The task is to find which of 8 crystals of space group R-3 has an electronic permittivity of 3.70, within 0.04. The electronic permittivity is calculated with r2SCAN+D3(BJ) in the unnamed plane-wave code, one candidate at a time. The crystal structures had been relaxed beforehand with another method, r2SCAN.

The following table gives, for each candidate, the minimum direct gap obtained in earlier calculations.

| candidate | minimum direct gap (eV) |
|---|---|
| ZnGeO3 | 3.360 |
| SrHfO3 | 5.267 |
| Al3InO6 | 4.698 |
| HfZnO3 | 4.867 |
| Al3GaO6 | 5.807 |
| HfCdO3 | 3.715 |
| MgHfO3 | 5.640 |
| ScAl3O6 | 5.811 |

Earlier results for crystals of space group R-3 show that those with a larger minimum direct gap mostly have a lower electronic permittivity. This guides the choice of the next candidate. The first candidate is ScAl3O6, whose electronic permittivity comes out as 3.32. Since the value is too low, the next candidate is HfZnO3, with a smaller minimum direct gap of 4.867 eV. Its result is 4.33. Joining the last two results by a straight line, we expect the target at a minimum direct gap of about 5.456 eV. Among those left, MgHfO3 (5.640 eV) is nearest and gives 3.71. This crystal is therefore the one we were looking for.